The biaxial strain in the (100) plane at which Sr2TiRuO6 (I4/m) reaches a given density

At which biaxial strain in the (100) plane does the density of Sr2TiRuO6 (I4/m) reach 5.816 g/cm³, within 0.010 g/cm³? Calculations with MACE-MPA-0 in MACE answer this. We are restricted to the settings -3.6, -2.4, -1.2 and 0 %, since these are the only ones for which calculations can be run.

We begin at 0 % and obtain 5.596 g/cm³. It helps here to recall that stretching a crystal usually lowers its density. The value obtained so far is too low, so the next run uses −1.2 %, on the side this indicates, and yields 5.667 g/cm³.

The last two runs, joined by a straight line, point to roughly −3.7 %. At −3.6 %, the nearest available setting, the result is 5.819 g/cm³. This lies within the tolerance of the target, so the search ends after three runs.